**Searching crystals that contain lanthanum for a target effective hole mass**

Among 15 crystals that contain lanthanum, we look for one with an effective hole mass of 0.35 mₑ, within 0.07 mₑ. Each candidate is calculated in turn with PBEsol in VASP.

Earlier calculations give the minimum direct gap of each candidate:

| candidate | structure | minimum direct gap (eV) |
|---|---|---|
| LaScO3 | C2/c | 4.0 |
| La2TiPbO6 | R-3 | 2.1 |
| LaSc3Se6 | Imm2 | 0.6 |
| SrLaGaO4 | I4mm | 3.5 |
| La2TeO6 | R-3 | 4.1 |
| KLaZnH6 | P3m1 | 1.5 |
| La2ZrPbO6 | R32 | 1.8 |
| LaCuTeO | P4/nmm | 1.1 |
| KLaTaBiO6 | P4mm | 1.5 |
| LaScAl2O6 | Imm2 | 3.7 |
| LaLuMgS4 | I4mm | 2.0 |
| LaLu3O6 | P3m1 | 4.0 |
| La2ScGaO6 | P2_1/c | 4.3 |
| LaLuScAlO6 | R3 | 3.8 |
| LaHfNO2 | I2_12_12_1 | 2.6 |

Previous work on crystals that contain lanthanum shows that their minimum direct gaps and effective hole masses mostly increase together, which guides the selection. The calculation for LaLu3O6, the first candidate, gives 1.23 mₑ. This is too high, so a crystal with a smaller minimum direct gap is next: La2TiPbO6, with 2.1 eV. It gives 0.81 mₑ. The last value is too high. A smaller minimum direct gap points to LaCuTeO, at 1.1 eV, which gives 0.40 mₑ. This result lies within the tolerance, which identifies the crystal being searched for.